Among 14 crystals that contain calcium, one is sought whose formation energy lies within 0.1000 eV/atom of -1.8568 eV/atom. Each candidate is calculated in turn with rSCAN in VASP 6.6.1. For each candidate the mean atomic mass is known in advance. The table gives these values.

\begin{tabular}{lrr}
\hline
candidate & structure & mean atomic mass (u) \\
\hline
CaIn2 & P6\_3/mmc & 89.91 \\
BaCaHf2O6 & Amm2 & 63.04 \\
Ba2Ca2BiSbS & I4mm & 102.52 \\
BaCa2PbBiSbS & I4mm & 112.50 \\
BaSr2CaSb2O & I4mm & 87.45 \\
Ba4CaO5 & I4/m & 66.94 \\
CaZnSe2 & P3m1 & 65.85 \\
CaZnSeS & P3m1 & 54.12 \\
Ca2ZrSnO6 & Fm-3m & 38.61 \\
Ca2ScNbO6 & Pmm2 & 31.40 \\
CaPb2 & P6\_3/mmc & 151.49 \\
Ca2ScNbO6 & P4/mmm & 31.40 \\
CaTi2PbO6 & P4/mmm & 43.90 \\
BaCa3Sb2O & I4mm & 73.87 \\
\hline
\end{tabular}

Within crystals that contain calcium, the mean atomic mass and the formation energy have so far tended to rise together, those with a higher mean atomic mass mostly having a higher formation energy. This informs the selection.

The search starts with Ca2ZrSnO6, which gives -2.9409 eV/atom. Too low. Moving to a higher mean atomic mass, the search takes BaCa3Sb2O, whose mean atomic mass is 73.87 u, and obtains -1.8617 eV/atom. That identifies the crystal in question, and the search stops here.